In this section I look for the strain along [001] under uniaxial stress that brings the transverse strain of KNaFeF4 (I4mm) to 0.41 %, within 0.06 %, with calculations done in the unnamed code at the PBEsol level. Only the settings -2, -1, +1 and +2 % were available for the runs.

The search begins at -2 %, where the result is 0.60 %.
Physics gives a clear hint here: a crystal that is stretched in one direction usually shrinks across it. With the value too high, the next setting to try was +1 %, and it produced -0.27 %.
A linear estimate from the last two runs puts the target near -1.3 %, so I chose the nearest available setting, -1 %, where the result is 0.30 %.
Neither -2 % nor -1 % meets the tolerance, although the target of 0.41 % lies between their results and the two settings are neighbours. The closest result is 0.30 %, from -1 %. Drawing a straight line between both results gives about -1.4 % for the target.

For reference, every run from this search is collected in the following table, in the order they were made.

```
strain (%)  transverse strain (%)
-2                           0.60
1                           -0.27
-1                           0.30
```